This part of the data set asks at which pressure the band gap of Cs2AgBiBr6 (Fm-3m) reaches 0.978 eV, within 0.010 eV. The answer comes from calculations with LDA in GPAW. Before these calculations, all structures were relaxed with a different method, r2SCAN. Calculations exist at 0, 1, 2 and 4 GPa. Settings in between were not run.

At 0 GPa, the first calculation gives 1.091 eV. The first run used a setting at one end of the available range, and its value came out too high. Only settings on one side of it remain, so the next run uses 1 GPa. It gives 1.032 eV. A linear estimate from the last two runs gives about 1.9 GPa. The next run is therefore at 2 GPa, the nearest available setting, and the result is 0.981 eV. This meets the target of 0.978 eV within the tolerance. The search took three runs in total.